Suppose we need the mean nearest-neighbour distance of TiTe2 (single layer) to be 2.813 Å, within 0.001 Å. Calculations with PBE in SIESTA 5.4.2 tell us which biaxial strain in its plane achieves this. Calculations are available only at the following settings: 0, +1.2, +2.4 and +3.6 %.

At 0 %, the first run gives 2.805 Å. The value so far is too low. Since stretching a crystal usually moves its atoms apart, the next setting to try is +1.2 %, which gives 2.813 Å. With that, the target is met within the tolerance, and the search ends.